Selection of a crystal by formation energy from crystals that contain hafnium

Which of 10 crystals that contain hafnium has a formation energy of -0.503 eV/atom, within 0.100 eV/atom? To answer this, PBEsol calculations in GPAW were run for one candidate at a time.

For reference, the candidates' mean nearest-neighbour distances from earlier calculations were as follows.

| candidate | structure | mean nearest-neighbour distance (Å) |
|---|---|---|
| HfPbO3 | Amm2 | 2.101 |
| Sr2HfPbO6 | P4/mmm | 2.237 |
| Zr3HfO8 | I-42m | 2.066 |
| Sr2HfTiO6 | I4/m | 2.099 |
| HfTaN2 | P4/mmm | 2.219 |
| ZrHfO4 | R-3m | 2.185 |
| Hf2Al3Au3 | Amm2 | 2.778 |
| HfTiSi2Ge2 | F222 | 2.627 |
| HfSi | CsCl type | 2.821 |
| HfNb3C4 | Pmmn | 2.225 |

The choice of candidates followed a trend seen in earlier results for crystals that contain hafnium: where the mean nearest-neighbour distance was larger, the formation energy was mostly higher as well.

First, Sr2HfPbO6 was calculated. Its formation energy came out as -2.532 eV/atom. Below target, so the search moved to a larger mean nearest-neighbour distance: HfTiSi2Ge2 (2.627 Å) gave -0.549 eV/atom. The match was found here, after two runs.